We want to find the thickness of a film with (10-11) faces at which Ba2P (R-3m) has a work function of 1.737 eV, give or take 0.005 eV. The runs use WC in PySCF 2.15.1. Structural relaxation was done beforehand with PBEsol. The choice is limited to 3.9, 7.8, 11.7 and 15.6 Å. Runs at other settings are not possible.

At 7.8 Å, the first calculation gives 1.794 eV.

The value is above the target. With only one point we cannot tell the direction, so we try 15.6 Å next and get 1.736 eV.

This is within the tolerance, so the search ends here.